Sought here is a crystal among 14 crystals of three elements with an elastic constant C33 of 170.98 GPa, within 20.00 GPa. Values come from PBE in Quantum ESPRESSO, one candidate at a time.

Earlier calculations give the volume per atom of each candidate:

| candidate | volume per atom (Å³) |
|---|---|
| MgSiO3 (R3c) | 8.645 |
| In3SbP2 (I-4m2) | 29.494 |
| Hf2CN (P4/mmm) | 12.145 |
| Rb2TiF6 (P-3m1) | 17.346 |
| SrCaF4 (P4/mmm) | 15.329 |
| ZnSiN2 (P3m1) | 10.774 |
| CsTlBr2 (P-3m1) | 44.196 |
| LiAgF2 (P3m1) | 13.503 |
| Al2AsP (R3m) | 22.165 |
| TaRuC2 (P4/mmm) | 10.706 |
| Si5SnC6 (P31m) | 11.316 |
| La2Se2S (P-6m2) | 35.215 |
| SiSb2O7 (P6_3/m) | 15.234 |
| ScIn3O6 (R3) | 12.914 |

Among crystals of three elements, earlier results show that a larger volume per atom mostly goes with a lower elastic constant C33, and the choice follows this. The first candidate is ScIn3O6, and its elastic constant C33 comes out as 210.81 GPa. Too high. Turning to a larger volume per atom, the next candidate is SiSb2O7 (15.234 Å³), which gives 112.78 GPa. Linear estimate: a volume per atom near 13.857 Å³. The closest remaining candidate is LiAgF2 at 13.503 Å³, which yields 148.79 GPa. Search closed without a match. Based on the results so far and the rule guiding the search, the wanted crystal should have a volume per atom between 12.914 Å³ and 13.503 Å³, but no untried candidate falls in that range. The closest result was that of LiAgF2, at 148.79 GPa.